Target: a minimum direct gap of 4.34 eV for SiGe (zinc blende), within 0.04 eV. Variable: biaxial strain in the (110) plane. Method: SOGGA11-X in VASP 6.6.1. Geometry relaxation was done separately, with r2SCAN. The available settings are limited to -1, 0, +1 and +2 %.

The search begins at +2 %, with a result of 3.58 eV. The first run used the setting at one end of the range, and its value came out too low. That leaves only the settings on one side, so 0 % is tried next. It gives 4.22 eV. Not far enough yet. Continuing in the same direction to −1 %: 4.31 eV. This is within tolerance. The search ends.

All runs described above are listed below in the order performed.

| strain (%) | minimum direct gap (eV) |
|---|---|
| 2 | 3.58 |
| 0 | 4.22 |
| −1 | 4.31 |